Here the search runs over 12 crystals of three elements. The aim is a mean nearest-neighbour distance of 2.4734 Å, within 0.0200 Å, and each candidate is calculated separately with SevenNet-0 in SevenNet 0.13.0. The table below gives the mean atomic mass of each candidate, which is known beforehand.

<table>
<tr><th>candidate</th><th>structure</th><th>mean atomic mass (u)</th></tr>
<tr><td>CuAg2Sn</td><td>Pmm2</td><td>99.50</td></tr>
<tr><td>SiGeO4</td><td>P2_12_12</td><td>27.45</td></tr>
<tr><td>Ti2NbC3</td><td>P-3m1</td><td>37.45</td></tr>
<tr><td>CaIrSi3</td><td>I4mm</td><td>63.31</td></tr>
<tr><td>CrMo2N</td><td>P6_3/mmc</td><td>64.48</td></tr>
<tr><td>FePd6Pt</td><td>P4/mmm</td><td>111.18</td></tr>
<tr><td>Be4CdS5</td><td>I-4m2</td><td>30.88</td></tr>
<tr><td>LiFeSe2</td><td>I4_1/amd</td><td>55.18</td></tr>
<tr><td>Cs2PbO3</td><td>Cmc2_1</td><td>86.84</td></tr>
<tr><td>MnNi4Ge3</td><td>I4/mmm</td><td>63.45</td></tr>
<tr><td>ZrHf5N6</td><td>C2/m</td><td>88.98</td></tr>
<tr><td>HfTiCu3</td><td>P4mm</td><td>83.40</td></tr>
</table>

The choice is guided by what earlier results show for crystals of three elements: a higher mean atomic mass usually comes with a larger mean nearest-neighbour distance.

1. Starting with CaIrSi3, we find a mean nearest-neighbour distance of 2.5214 Å.
2. Too high. Following the rule of thumb, we choose Ti2NbC3, whose mean atomic mass of 37.45 u is lower, and find 2.1894 Å.
3. Since the value is too low, the next candidate is LiFeSe2, with a higher mean atomic mass of 55.18 u. Its result is 2.4687 Å.

The result meets the target of 2.4734 Å within the tolerance, and this crystal is the one sought.